Search among crystals of space group I4_1md for a specified value of the formation energy

Among 11 crystals of space group I4_1md, the one with a formation energy of -1.14 eV/atom, within 0.05 eV/atom, is sought. The formation energy is calculated for one candidate at a time with r2SCAN in the unnamed plane-wave code.

For all candidates, the mean atomic mass is available beforehand. The values are listed below.

\begin{tabular}{lr}
\hline
candidate & mean atomic mass (u) \\
\hline
In2TeS2 & 84.27 \\
Ti4CO & 36.58 \\
AlIrO4 & 47.20 \\
InIrO4 & 61.84 \\
LaAlGe & 79.51 \\
TiMoSi & 57.30 \\
GeSnO4 & 42.56 \\
TiWN & 81.90 \\
WSnO4 & 61.09 \\
GaIrO4 & 54.32 \\
TiMoN & 52.61 \\
\hline
\end{tabular}

Earlier results for crystals of space group I4_1md show that those with a higher mean atomic mass mostly have a higher formation energy. This was used to guide the choice of candidates. The first candidate is GaIrO4, for which a formation energy of -1.35 eV/atom is obtained. Since the value is too low, the search moves to a higher mean atomic mass. For WSnO4, with 61.09 u, -1.80 eV/atom is obtained. The result for WSnO4 moved away from the target, contrary to the rule of thumb, so the mean atomic mass alone does not determine the outcome. The search is continued. A crystal with a higher mean atomic mass is required because the result lies below the target. LaAlGe, with a mean atomic mass of 79.51 u, is calculated next and gives -0.81 eV/atom. As the value exceeds the target, a candidate with a lower mean atomic mass is chosen, namely InIrO4 (61.84 u), which yields -1.17 eV/atom. This crystal is thus the one sought, and no further candidates were calculated. In total, four runs were made.